The aim is to find, among 9 films that contain sulfur, one with an electron affinity of 4.63 eV, within 0.05 eV. We calculate the electron affinity for one candidate at a time with LDA in GPAW. For the structures, we relied on a prior relaxation with HSE06. From earlier calculations, the candidates have the following values of band gap:

| candidate | crystal structure | film | band gap (eV) |
|---|---|---|---|
| ZnAlPS(11-20) | R3m | 5.7 Å | 1.1 |
| Cu2SiS3(110) | Cmc2_1 | 16.3 Å | 1.4 |
| Sc2TeS2(010) | Immm | 7.6 Å | 1.1 |
| BeAg2SnS4(100) | I-4 | 14.1 Å | 1.3 |
| Ba2SrS3(100) | Immm | 11.0 Å | 1.6 |
| AgSbS(100) | Pnma | 18.5 Å | 0.2 |
| CdHgS2(100) | Pna2_1 | 3.6 Å | 1.4 |
| Bi2SO2(001) | Pnnm | 7.6 Å | 1.6 |
| MgS(11-20) | wurtzite | 6.0 Å | 3.0 |

For films that contain sulfur, earlier results point to a rule: a larger band gap usually means a smaller electron affinity. That guides the choice of candidates.

We start with Cu2SiS3(110), which gives 4.01 eV. Too low. We move to a smaller band gap and try Sc2TeS2(010) (1.1 eV), which gives 4.56 eV. That is too low, so next comes a crystal with a smaller band gap: AgSbS(100), at 0.2 eV. It gives 4.67 eV. That matches the target of 4.63 eV, so the search ends here.